The share of Ge replaced by C at which the lattice parameter c of Si3Ge2Sn (Cm) equals 5.290 Å within 0.030 Å is sought. Calculations are carried out with PBEsol in the unnamed plane-wave code. Calculations can be performed only at 0, 25, 50 and 100 %.

The first run is made at 0 % and gives 5.701 Å.

With the first run made at a limit of the range and its value too high, settings on only one side are left for consideration. 50 % is selected next. The result is 5.292 Å.

At 50 %, the calculated value of 5.292 Å is sufficiently close to the target, so no further runs are needed.